**Target lattice parameter c of YSc2Al2GaN6 (C2): scan over pressure**

We searched for the pressure that brought the lattice parameter c of YSc2Al2GaN6 (C2) to 5.3389 Å, within 0.0020 Å, using PET-OMat-S+D3(BJ) calculations in UPET. Only the settings 0, 2, 4 and 6 GPa were accessible to the calculations.

A first run was made at 0 GPa. It gave 5.3533 Å. So far the value had been too high. It is established that pressure usually shortens the lattice parameters, so 4 GPa was chosen for the next run, and it gave 5.3242 Å. A straight line through the last two runs reached the target at about 2.0 GPa. The nearest available setting was 2 GPa, which gave 5.3388 Å. This met the requirement, and no further runs were made.